We have 14 point defects in crystals that contain aluminium and want the one whose maximum gap near the Fermi level is 4.129 eV, give or take 0.100 eV. Each candidate is calculated separately with r2SCAN in the unnamed plane-wave code. The distance to the site's neighbours of every candidate is available from previous calculations, listed below.

| candidate | crystal structure | defect | mean distance to neighbours (Å) |
|---|---|---|---|
| AlGa3P4 | P-4m2 | Sb-doped, cell of 32 atoms | 2.554 |
| Al4CO4 | Cmc2_1 | 12.5% S | 2.192 |
| GaAlN2 | Cm | Cd-doped, cell of 36 atoms | 2.174 |
| AlHO2 | Pa-3 | N-doped, cell of 32 atoms | 1.406 |
| ZnAlGaO4 | Imma | In-doped, cell of 28 atoms | 2.086 |
| ScAl3C3 | P6_3/mmc | Sn-doped, cell of 56 atoms | 2.170 |
| Sc2AlGaO6 | Cm | Cl-doped, cell of 40 atoms | 2.514 |
| Al2Ga2As3P | P-4m2 | Ge-doped, +0.5% biaxial strain in the (001) plane, cell of 32 atoms | 2.511 |
| AlAgS2 | P3m1 | Sn-doped, cell of 36 atoms | 2.630 |
| GaAlP2 | P3m1 | Mg-doped, cell of 36 atoms | 2.492 |
| LaAlO3 | R-3c | 7.14% P | 1.729 |
| AlGa2N3 | P3m1 | Sn-doped, cell of 48 atoms | 2.080 |
| AlN | zinc blende | Li-doped, cell of 54 atoms | 2.054 |
| AlGa5N6 | P3m1 | Ge-doped, cell of 48 atoms | 1.909 |

What helps in picking candidates is that, for point defects in crystals that contain aluminium, earlier results mostly pair a larger distance to the site's neighbours with a smaller maximum gap near the Fermi level.

For In-doped ZnAlGaO4, the first one tried, the maximum gap near the Fermi level is 3.105 eV. To bring the value up, the next candidate needs a smaller distance to the site's neighbours. That is LaAlO3 with 7.14% P, with 1.729 Å, which gives 4.194 eV. So this crystal is the one, found after two runs.